Among 11 crystals of three elements, the aim is to find one with a cohesive energy of 4.61 eV/atom, within 0.10 eV/atom. The cohesive energy is calculated with PBEsol in VASP, one candidate at a time. The crystal structures were relaxed beforehand with r2SCAN.

The candidates and their known mean atomic masses are listed below.

| candidate | structure | mean atomic mass (u) |
|---|---|---|
| Sr2SiO4 | I4/mmm | 38.2 |
| Si4SnC5 | P3m1 | 29.1 |
| SiCN2 | Pmn2_1 | 17.0 |
| Cd2SiO4 | I4/mmm | 45.3 |
| ZnBeTe2 | R3m | 82.4 |
| GaAlN2 | Pmc2_1 | 31.2 |
| ZnGeO3 | R3c | 37.2 |
| AlCuO2 | R-3m | 30.6 |
| Be4S3O | P-43m | 18.5 |
| Be4Se3O | P-43m | 36.1 |
| LiInTe2 | P3m1 | 94.2 |

Earlier results for crystals of three elements show that the mean atomic mass and the cohesive energy mostly move in opposite directions. This trend guides the choice of candidates.

GaAlN2 is calculated first. The result is 5.46 eV/atom. The result is above the target. Moving to a higher mean atomic mass leads to Cd2SiO4, whose mean atomic mass is 45.3 u. The calculation gives 4.63 eV/atom. This is the crystal that was looked for. No further candidate needs to be examined.